Which of 10 crystals that contain vanadium has a shear modulus of 58 GPa, to within 5 GPa? I answer it with PET-OMat-S in UPET, one candidate after another.

Here is the formation energy for each candidate, as known from earlier calculations.

```
candidate,structure,formation energy (eV/atom)
V2CrWN2,P4mm,-0.665
TaNbVC3,P3m1,-0.521
VNi4Mo,Pmmn,-0.164
NbVAsP,Imm2,-0.676
V3Co4NiSi4,Pm,-0.520
VAlCoCu,P4mm,-0.218
TaVCN,P3m1,-0.726
VCu2,Immm,0.118
HfTiV2Si8,Cm,-0.407
NbVW2Si4Ge4,Pmmm,-0.198
```

For crystals that contain vanadium, earlier results show the shear modulus mostly falling as the formation energy rises. I use this to pick the next candidate. My first calculation is for VNi4Mo and gives 94 GPa. Since the result lies above the target, I pick VCu2, whose formation energy is higher at 0.118 eV/atom. It gives 56 GPa. This meets the target 58 GPa within the tolerance, and the search ends with this crystal.